The aim was to find which of 13 crystals that contain mercury had a mean nearest-neighbour distance of 2.952 Å, within 0.030 Å. The mean nearest-neighbour distance was calculated for one candidate at a time with MACE-MPA-0 in MACE 0.3.16.

Each candidate's mean atomic mass was available in advance and is tabulated here.

| candidate | structure | mean atomic mass (u) |
|---|---|---|
| Hg3Sb2P4 | P-43m | 107.69 |
| GaCuHg2Se3S | Cm | 100.43 |
| Ag5Hg4 | I4/mmm | 149.08 |
| HgS | R3m | 116.33 |
| MnHgF4 | P-43m | 55.25 |
| Hf2ZnHgO6 | R3 | 71.89 |
| CdHg2Se3 | P3m1 | 125.08 |
| Cu2HgGeS4 | Ama2 | 66.07 |
| MgCd3HgTe5 | Imm2 | 120.01 |
| TiHgCO | P3m1 | 69.12 |
| HgZnTe2 | P3m1 | 130.29 |
| MgHg2Te3 | I-4m2 | 134.71 |
| CdHg3Te2S2 | P4/mmm | 129.19 |

The choice of candidates followed a trend seen in earlier results for crystals that contain mercury: where the mean atomic mass was higher, the mean nearest-neighbour distance was mostly larger as well.

Candidate 1, HgS, gave a mean nearest-neighbour distance of 2.602 Å. The result lay below the target. The next candidate, Ag5Hg4, had a higher mean atomic mass (149.08 u) and gave 2.964 Å. The match was found here, after two runs.